This search looks for the strain along [1-100] under uniaxial stress giving SrGa2 (P6/mmm) a volume per atom of 26.68 Å³, with a tolerance of 0.05 Å³. Each run is a MACE-MPA-0 calculation in MACE. Only 0, +1.5, +3 and +4.5 % are on offer as run settings.

We begin at 0 %, which gives 26.09 Å³. Current result too low. Physically, stretching a crystal usually gives it more volume. That points towards +3 %, which returns 26.54 Å³. On a straight line through the last two results, the target would lie at about +3.9 %. The nearest setting to hand is +4.5 %. It gives 26.78 Å³. Closing this one unmatched. +4.5 % is the closest result (26.78 Å³), but like its neighbour it sits outside the tolerance. Since 26.68 Å³ lies between the results for +3 % and +4.5 %, a straight-line estimate puts it at about +3.9 %.

For the record, every run described above, oldest first:

| strain (%) | volume per atom (Å³) |
|---|---|
| 0 | 26.09 |
| 3 | 26.54 |
| 4.5 | 26.78 |